Which of 9 lead-doped crystals has a substitution energy of 3.87 eV, within 0.30 eV? To find out, we run PBEsol calculations in VASP, one candidate per run.

So we start from what earlier calculations give for the change in volume per atom of each candidate:

```
candidate  crystal structure                      defect  change in volume (%)
TiAlCo4                F-43m  Pb-doped, cell of 24 atoms                  2.96
MgAlInO4                 R3m  Pb-doped, cell of 28 atoms                  6.08
FeSbO3                   R3c  Pb-doped, cell of 30 atoms                 -0.95
ScTiN2                P4/mmm  Pb-doped, cell of 32 atoms                  2.51
Ga4SnO8                 C2/m  Pb-doped, cell of 26 atoms                  4.18
Ga4In3P7                  Cm  Pb-doped, cell of 28 atoms                  1.62
Mg4AlSb                 R-3m  Pb-doped, cell of 24 atoms                  1.34
WMoSi4              I4_1/amd  Pb-doped, cell of 24 atoms                  5.78
GaInSbAs                P3m1  Pb-doped, cell of 36 atoms                  2.03
```

We can lean on earlier results here. For lead-doped crystals, a larger change in volume per atom mostly comes with a higher substitution energy.

The first candidate is Pb-doped TiAlCo4, and it gives 2.09 eV.

The result lies below the target. The next candidate therefore has a larger change in volume per atom, namely Pb-doped Ga4SnO8 at 4.18 %, and gives 3.95 eV.

This is the crystal that meets 3.87 eV, and we stop.